### Finding a target effective electron mass within crystals of 5 elements

Here 14 crystals of 5 elements are searched for an effective electron mass of 0.358 mₑ, within 0.020 mₑ. r2SCAN runs in GPAW 26.7.0 take them one after another. For each candidate, earlier calculations have already given the band gap:

```
candidate       structure  band gap (eV)
Al2Ga2SbAs2P           Cm          0.773
Na2AsPH8O10            Pm          5.108
CsNaPdI2Br4         I-4m2          0.574
Al2Ga2SbAs2P         Amm2          0.723
Zn2Cd2TeSe2S           P2          1.092
KSrCO3F             P-6m2          4.737
HfSiGeSnO8          I-4m2          1.507
ZrSi2Ge4SnO16          Cm          2.824
BaSrScNbO6             R3          3.380
HfSiGePbO8            P-1          1.808
BaSrScBiO6             R3          2.678
ZrSi4Sn3S2O14          Pm          1.913
Cs2CdSeSO6            R3m          3.778
ZnBe5Cd3Hg3S12       P31m          1.238
```

In earlier results on crystals of 5 elements, band gaps and effective electron masses mostly rise together: a larger band gap, a larger effective electron mass. That guides the choice. A first run on ZnBe5Cd3Hg3S12 returns an effective electron mass of 0.213 mₑ. Too low. A crystal with a larger band gap comes next: ZrSi4Sn3S2O14, at 1.913 eV. It gives 0.418 mₑ. Joining the last two results by a straight line points to a band gap of roughly 1.715 eV. HfSiGePbO8 lies nearest with 1.808 eV and yields 0.358 mₑ. This is the crystal that was looked for.